To find the share of Zr replaced by Ta giving Zr5Te4 (I4/m) a lattice parameter a of 10.903 Å (tolerance 0.003 Å), a series of SevenNet-l3i5 calculations was carried out in SevenNet. Runs can be carried out at 0, 4, 6.67 and 10 %, and nowhere in between.

The search begins at 4 %, which gives 10.914 Å. Too high, but with only one point the direction is unclear. A second run at 6.67 % gives 10.902 Å. As this is within the tolerance around the target, the search ends.